The task is to locate the pressure at which K2NaBiF6 (P4/mmm) reaches a minimum direct gap of 3.197 eV, with a tolerance of 0.008 eV. Calculations were done with PBEsol in GPAW. Runs are available only at 0, 1.5, 3 and 6 GPa.

At 0 GPa, the starting point, the result is 3.239 eV. Run one was made at the end of the range and returned too high a value. That leaves settings on one side only. 1.5 GPa comes next and gives 3.195 eV. Since this is within tolerance, the search ends after two runs.